### A target gap between filled and empty levels among germanium-doped crystals

This brief searches 10 germanium-doped crystals for a gap between filled and empty levels of 1.31 eV within 0.05 eV. Candidates are calculated one by one with r2SCAN+rVV10 in VASP. For each candidate, the distance to the site's neighbours from earlier calculations is as follows.

```
candidate   crystal structure                      defect  mean distance to neighbours (Å)
WTe2                 P6_3/mmc  Ge-doped, cell of 24 atoms                             2.49
BiSb3Se6                  R3m  Ge-doped, cell of 30 atoms                             2.83
HgCN2                  P2_1/c  Ge-doped, cell of 32 atoms                             1.94
Al3GaO6                    R3  Ge-doped, cell of 40 atoms                             2.06
BN                      P-6m2  Ge-doped, cell of 36 atoms                             1.80
Lu4P2S3                 P-6m2  Ge-doped, cell of 27 atoms                             3.10
Bi2SeO5                  Aem2  Ge-doped, cell of 32 atoms                             1.82
Sn2Sb2Te4S              P-3m1  Ge-doped, cell of 36 atoms                             3.04
Nb6As5P                    C2  Ge-doped, cell of 36 atoms                             2.64
PbO                    P4/nmm  Ge-doped, cell of 32 atoms                             2.04
```

For germanium-doped crystals, earlier data link a larger distance to the site's neighbours to a smaller gap between filled and empty levels in most cases, and this steers the selection.

Candidate one is Ge-doped Sn2Sb2Te4S: 0.00 eV. Too low, so the search moves to a smaller distance to the site's neighbours and takes Ge-doped Bi2SeO5, with 1.82 Å. The result is 1.20 eV. As the value is below the target, Ge-doped BN is chosen next for its smaller distance to the site's neighbours of 1.80 Å. It yields 1.29 eV. That matches the target of 1.31 eV within the tolerance, so this is the crystal looked for, found after three runs.